The task is set for BN (Fmm2). At which pressure does its minimum optical phonon frequency come to 626 cm⁻¹, within 1 cm⁻¹? Calculations with GFN1-xTB in tblite are used to answer this. The runs are limited to 0, 1, 2, 3 and 4 GPa.

First, 0 GPa is tried. It gives 635 cm⁻¹. Too high a value was returned by the first run. That run had been made at an extreme setting. For this reason the remaining candidates all lie on one side, and 2 GPa is taken next. The result is 626 cm⁻¹. This lies within the tolerance of the target. The search is finished after two runs.